The task is to find, among 14 crystals of four elements, a crystal with a minimum direct gap of 1.9 eV, give or take 0.2 eV. We compute the candidates one by one with HSE06 in VASP 6.6.1. All crystal structures had been relaxed with PBEsol before these calculations. The table lists the known mean atomic mass of every candidate.

| candidate | structure | mean atomic mass (u) |
|---|---|---|
| ScAl2GaN4 | Cm | 28 |
| Ti2SnPb3O9 | Pmm2 | 65 |
| GeSn2Te2S | P3m1 | 100 |
| BeCd3TeSe3 | P3m1 | 89 |
| BaHf2PbO6 | Pm | 80 |
| Mg2TiSnO6 | R3 | 31 |
| Sc2GaIn3N6 | Cm | 49 |
| CaSc2ZrO6 | P2_1/c | 32 |
| ZrTi2Pb3O9 | Pmm2 | 64 |
| ScZnInO4 | R3m | 41 |
| Ti2GePbO6 | P4/mmm | 47 |
| Ba2LaAsO6 | Fm-3m | 58 |
| Cd4PbTe4Se | R3m | 125 |
| HfTiSn2O8 | P-1 | 49 |

Among crystals of four elements, mean atomic mass and minimum direct gap mostly move in opposite directions: a higher mean atomic mass tends to mean a smaller minimum direct gap. This guides our choice. First candidate: Ti2SnPb3O9, with 3.2 eV. Too high. Next is BeCd3TeSe3, whose mean atomic mass is higher, at 89 u. The result is 1.8 eV. This is the crystal we wanted. We stop here.